The goal is an effective hole mass of 0.811 mₑ, with a tolerance of 0.030 mₑ, among 13 crystals that contain strontium. We work through them one by one with LDA calculations in GPAW 26.7.0.

We can start from what earlier calculations tell us, namely the band gap of each candidate:

```
candidate,band gap (eV)
NaSrP (P-62m),1.25
SrZn2P2 (P-3m1),0.64
SrAl2C2 (P-3m1),0.39
Sr2TaBiO6 (I4/m),2.48
Ba3SrLi4P4 (C2/m),0.80
BaSrTiSnO6 (Pmmm),2.87
SrSnS2 (P2_1/c),1.03
Sr2SiGeO6 (P4/mmm),1.43
BaSrHfSnO6 (P4mm),2.78
SrS (rock salt),2.18
SrAgTeF (P4/nmm),1.33
Sr3CaZn2W2O12 (P1),2.96
BaSrLi2P2 (Imm2),0.96
```

Among crystals that contain strontium, a larger band gap has mostly gone with a larger effective hole mass in earlier results, so we can use the band gap as a guide.

We start with BaSrLi2P2, and its effective hole mass comes out at 0.237 mₑ. The value is below the target, so we move to Sr2TaBiO6, with its larger band gap of 2.48 eV. It gives 0.448 mₑ. We're under the target, so the next candidate should have a larger band gap. Sr3CaZn2W2O12 has 2.96 eV, and it comes out at 0.826 mₑ. The result for Sr3CaZn2W2O12 is 0.826 mₑ, which meets the target after three runs altogether.